At which biaxial strain in the (11-20) plane does the volume per atom of Zr5Sb4 (P6_3/mcm) come to 21.24 Å³, within 0.05 Å³? We answer this with calculations using PBEsol in VASP. Calculations were possible only at -3, -2, -1 and 0 %.

At 0 %, the first calculation gives 21.58 Å³. The value so far is too high. Since stretching a crystal usually gives it more volume, the next setting should lie on the side that corrects this, so we try -1 %, which gives 21.33 Å³. The last step went the right way but not far enough, so we go further, to -2 %. It gives 21.09 Å³. Between the neighbouring settings -2 % and -1 %, the result passes from one side of 21.24 Å³ to the other, yet neither value is within the tolerance. We therefore keep -1 %, which gives 21.33 Å³. A straight line through the two results suggests that the target would be met at about -1.4 %.